# A survey of crystals that contain barium for a chosen density of states near the Fermi level

The aim is to identify one of 12 crystals that contain barium with a density of states near the Fermi level of 0.33 states/eV per atom, accurate to 0.03 states/eV per atom, and r2SCAN calculations in the unnamed code are carried out candidate by candidate. Earlier calculations provide the volume per atom for every candidate, as summarised below.

```
candidate	structure	volume per atom (Å³)
Ba2ZrRuO6	Fm-3m	13.760
BaPbO3	cubic perovskite	15.820
Ba2Cu3O5	Cmmm	14.937
BaPtSi3	I4mm	19.720
BaMgGe	P4/nmm	28.742
BaPdAs	P-6m2	26.217
Ba3C	P6_3/mcm	48.672
Ba2Fe2Se2OF2	I4/mmm	19.094
Ba2TaRuO6	P4/mmm	13.402
Ba2Sr7	P-3m1	57.550
BaPt4Si4	I4/m	18.494
Ba2TiRuO6	P4/mmm	12.715
```

Since earlier results for crystals that contain barium show that those with a larger volume per atom mostly have a higher density of states near the Fermi level, the volume per atom of each candidate offered a guide to where its density of states near the Fermi level would lie.

The first candidate is BaPdAs, whose density of states near the Fermi level comes out as 0.57 states/eV per atom. As the result exceeds the target, the search turns to a crystal with a smaller volume per atom, namely BaPbO3 (15.820 Å³), and obtains 0.20 states/eV per atom. Drawing a straight line through the two most recent results places the target at a volume per atom of roughly 19.473 Å³, which leads to BaPtSi3 (19.720 Å³) and a result of 0.33 states/eV per atom. As this result meets the target within the tolerance, this crystal is the one being looked for, and the search was complete after three runs.